# Screening crystals of space group C2/m by density

Which of 10 crystals of space group C2/m has a density of 4.13 g/cm³, within 0.30 g/cm³? We calculate the density for one candidate at a time with MACE-MPA-0 in MACE.

As a guide, here is the known mean atomic mass of every candidate.

| candidate | mean atomic mass (u) |
|---|---|
| TaWSi4 | 79.5 |
| NiPtW2 | 155.4 |
| YTaO4 | 55.6 |
| Zr2TiSiO8 | 32.2 |
| LaSc4AlN6 | 35.8 |
| Sr2TaAlO6 | 47.9 |
| YScN2 | 40.5 |
| Si4Ge | 37.0 |
| KTl2Bi3S6 | 105.6 |
| Li2CO3 | 12.3 |

A guide for crystals of space group C2/m: when the mean atomic mass is higher, the density is mostly higher. Earlier results show this.

1. The first calculation, for Si4Ge, gives a density of 2.93 g/cm³.
2. That is too low. So we take a crystal with a higher mean atomic mass: Sr2TaAlO6, at 47.9 u. It gives 6.55 g/cm³.
3. A linear estimate from the last two points gives a mean atomic mass of about 40.6 u. Of those left, YScN2 comes nearest, with 40.5 u. It gives 5.08 g/cm³.

No crystal was found. Judging by the results and the search rule, the wanted mean atomic mass lies between 37.0 u and 40.5 u. Every untried candidate falls outside this window. The nearest value came from YScN2, with 5.08 g/cm³.